We want a transverse strain of -0.11 % for TiPt4Te5Se5 (P3m1), within 0.02 %. The setting to change is the strain along [0001] under uniaxial stress. All runs are PBE+D3(BJ) calculations in VASP 6.6.1. The choice is limited to -1, -0.5, +0.5 and +1 %. A run at a setting in between is not possible.

We start at +1 %. The result is -0.20 %. With the value too low, and knowing that a crystal that is stretched in one direction usually shrinks across it, we choose -0.5 %. This run gives 0.10 %. By a straight line through the last two runs, the target lies near +0.55 %. The nearest setting is +0.5 %. It yields -0.10 %. This meets the target. At +0.5 %, the value is -0.10 %. The search took three runs.